For GaAs (zinc blende), a bulk modulus of 54.89 GPa is wanted, with a tolerance of 0.70 GPa. The share of Ga replaced by In is changed from run to run, and the bulk modulus is calculated each time with PBE in GPAW 26.7.0. The choice of settings is limited, since a run can be set up only at 0, 25, 50, 75 and 100 %.

To begin with, a calculation is made at 0 %. It gives 62.94 GPa. A value that is too high was found at the first setting, which lies at the edge of the available range. All remaining candidates are on one side of it. 25 % is therefore chosen, and the result is 58.51 GPa. A linear estimate from the last two runs puts the target at about 45 %. Since the nearest setting that can be used is 50 %, the next run is made there. It gives 55.22 GPa. The required accuracy has been reached, and the search is finished with three runs.